At which pressure does the lattice parameter c of WMoO6 (P4/mmm) reach 7.55 Å, within 0.01 Å? Calculations with PBEsol in VASP answer this. Runs are possible only at 0, 2.5, 5 and 7.5 GPa.

At 0 GPa, the first calculation gives 7.60 Å.

So far the value is too high. It is known that pressure usually shortens the lattice parameters. This points to 2.5 GPa as the next setting. The result is 7.57 Å.

A linear estimate from the last two runs puts the target at about 4.2 GPa. The closest setting on offer is 5 GPa. It gives 7.55 Å.

The result is close enough to the target. No further runs are needed.

The following table gives all runs in sequence.

| pressure (GPa) | c (Å) |
|---|---|
| 0 | 7.60 |
| 2.5 | 7.57 |
| 5 | 7.55 |